Target: a minimum direct gap of 2.2 eV, within 0.1 eV, among 10 films with (11-20) faces that contain sulfur. Candidates are calculated sequentially with LDA in VASP 6.6.1. Earlier calculations give the following values of mean nearest-neighbour distance for the candidates.

| candidate | crystal structure | film | mean nearest-neighbour distance (Å) |
|---|---|---|---|
| Zn4SeS3(11-20) | P3m1 | 3.8 Å | 2.233 |
| PbS(11-20) | NiAs type | 12.2 Å | 2.783 |
| Pb2SeS(11-20) | R3m | 6.3 Å | 2.676 |
| MgZn4S5(11-20) | R3m | 5.7 Å | 2.259 |
| ZnS(11-20) | R3m | 7.5 Å | 2.241 |
| Mg2SeS(11-20) | R3m | 10.1 Å | 2.415 |
| MgSnSeS(11-20) | R3m | 3.9 Å | 2.484 |
| Zr2HfS6(11-20) | P-3m1 | 7.0 Å | 2.447 |
| Mg4Se3S(11-20) | R3m | 6.2 Å | 2.449 |
| CdHgTeS(11-20) | P3m1 | 6.5 Å | 2.531 |

In earlier results for films with (11-20) faces that contain sulfur, crystals whose mean nearest-neighbour distance is larger mostly have a minimum direct gap that is smaller. This trend steers the search.

1. For the first candidate, Pb2SeS(11-20), the result is 0.9 eV.
2. Since the value is too low, Mg2SeS(11-20) is tried next because of its smaller mean nearest-neighbour distance of 2.415 Å. Its result is 2.8 eV.
3. A straight line through the last two results puts the target at a mean nearest-neighbour distance of about 2.497 Å. Of the remaining candidates, MgSnSeS(11-20) comes closest (2.484 Å), and it gives 2.4 eV.
4. Drawing a straight line through the two most recent results points to a mean nearest-neighbour distance near 2.518 Å. We therefore try CdHgTeS(11-20) (2.531 Å) and obtain 1.3 eV.

The search ends here without a match. On the basis of the results so far and the rule guiding the search, the wanted crystal should have a mean nearest-neighbour distance between 2.484 Å and 2.531 Å, but none of the candidates not yet calculated falls in that range. The closest result was that of MgSnSeS(11-20), at 2.4 eV.